At what share of V replaced by Ni does ScV4N5 (P4/mmm) have a formation energy of -0.3495 eV/atom, to within 0.0400 eV/atom? I find out with calculations in MACE, using MACE-MPA-0. Calculations can be done at 0, 25, 50, 75 and 100 % and at no other settings.

I start at 25 % and obtain -0.4517 eV/atom. That is too low, and one run does not show which way to go, so I make a second run at 0 %. It gives -0.6287 eV/atom.

A linear estimate from the last two runs puts the target near 39 %. I run at 50 %, the closest available setting, and get -0.2619 eV/atom. Since the settings 25 % and 50 % are adjacent and bracket -0.3495 eV/atom without either coming within the tolerance, no setting satisfies the target. I take 50 %, with -0.2619 eV/atom, as the closest result. Linear interpolation between the two suggests about 38 %.

I list all runs described above in the order in which I made them.

```
share replaced (%)  formation energy (eV/atom)
25                                     -0.4517
0                                      -0.6287
50                                     -0.2619
```